**Reaching a target bulk modulus in C (P6_3/mmc) by varying the pressure**

The task is to find the pressure that brings the bulk modulus of C (P6_3/mmc) to 220 GPa, within 3 GPa. Each run is a rev-vdW-DF2 calculation in Quantum ESPRESSO. Only the settings 0, 2, 4 and 8 GPa are open to us.

At 0 GPa, the first run yields 161 GPa. The first run used an extreme setting. Its value is too low. Only settings on one side remain. The next run uses 4 GPa. It gives 194 GPa. Draw a straight line through the last two results. It meets the target near 7.2 GPa. We run the nearest setting, 8 GPa, and get 221 GPa. This falls within the tolerance. No further runs are needed.